Finding a crystal with a chosen band gap among crystals that contain carbon

Which of 11 crystals that contain carbon has a band gap of 2.9 eV, within 0.2 eV? The band gap is calculated with HSEsol in VASP, one candidate at a time. The structures were not relaxed with the same method: that step was done earlier with PBE.

The table below lists the candidates with their mean atomic mass, which is already known.

\begin{tabular}{lrr}
\hline
candidate & structure & mean atomic mass (u) \\
\hline
Si2GeC3 & P6\_3mc & 27 \\
TiSiC2 & R3m & 25 \\
SiSnC2 & R3m & 43 \\
SrC2 & I4/mmm & 37 \\
BaCd2TeC & P3m1 & 100 \\
Cs4PbTeC & R3m & 125 \\
Si2CO6 & C222 & 18 \\
GeCO4 & C2 & 25 \\
TiSi2C3 & I-4m2 & 23 \\
GeC2O6 & C222 & 21 \\
SiGe2C & R3m & 46 \\
\hline
\end{tabular}

Among crystals that contain carbon, a higher mean atomic mass mostly goes with a smaller band gap, according to earlier results. This helps us choose the next candidate.

1. We start with Cs4PbTeC. The calculation gives 1.8 eV.
2. This is too low, so we turn to a crystal with a lower mean atomic mass: BaCd2TeC, with 100 u. It gives 0.5 eV.
3. The result for BaCd2TeC moved away from the target, against the rule of thumb. So the mean atomic mass is not all that counts, and we continue. Since the value is too low, we look for a lower mean atomic mass. SiGe2C, at 46 u, gives 0.0 eV.
4. For SiGe2C the result moved the wrong way. The mean atomic mass is a useful guide but not a complete one, so we continue. We are below the target, so we move to Si2CO6, with a lower mean atomic mass of 18 u. Its result is 7.7 eV.
5. A straight line through the last two results puts the target at a mean atomic mass of about 35 u. Of the remaining crystals, SrC2 comes nearest (37 u), and it gives 2.9 eV.

This is the crystal we were looking for, so the search ends after five runs.